### Tuning NiRuGe2 (P2_1) to a target lattice parameter b by way of the pressure

For NiRuGe2 (P2_1), the pressure is varied until the lattice parameter b is 4.785 Å within 0.005 Å. Each run is a PBE calculation in the unnamed code. Calculations are available at 0, 4, 8 and 12 GPa and at no other settings.

Run one is at 0 GPa and gives 4.831 Å. Pressure usually shortens the lattice parameters. With the current value too high, that points to 8 GPa, which gives 4.754 Å.

Drawing a straight line through the last two results puts the target near 4.8 GPa. Next run at 4 GPa, the nearest available, gives 4.788 Å. Close enough to 4.785 Å, and the search stops here.